### WSiC2 (R3m): finding the thickness of a film with (11-20) faces that gives a wanted mean nearest-neighbour distance

We looked for the thickness of a film with (11-20) faces at which the mean nearest-neighbour distance of WSiC2 (R3m) comes to 1.8997 Å, allowing a tolerance of 0.0010 Å. Each run used PBE in GPAW 26.7.0. Bear in mind that we can only look at 4.7, 6.2, 7.8 and 9.3 Å, since those are the settings for which runs can be done here.

A first calculation at 4.7 Å yields 1.8785 Å. The first run sat at one end of the available settings and its value came out too low. That leaves only the settings on one side, so the next run uses 6.2 Å, which gives 1.8877 Å. The change went the right way but too little. Pushing on to 7.8 Å gives 1.8997 Å. The search is finished: the result lies within the tolerance, reached in three runs.